Target change in volume per atom for Al2Cu (I4/mmm): search over the pressure

For Al2Cu (I4/mmm), the pressure is to be found at which the change in volume per atom comes to -4.89 %, with a tolerance of 0.30 %. The runs are done with PBEsol in Quantum ESPRESSO. Runs may be carried out at 3, 6, 9 and 12 GPa, and at no other settings.

A first run at 3 GPa gives -2.74 %. Too high a value was returned by the first run, made at an extreme setting. This left settings on a single side, of which 6 GPa was taken next. It gave -4.91 %. With this, the target of -4.89 % is met within the tolerance, and the search is ended. An exact -4.89 % would be expected at about 5.97 GPa, as interpolated between the runs.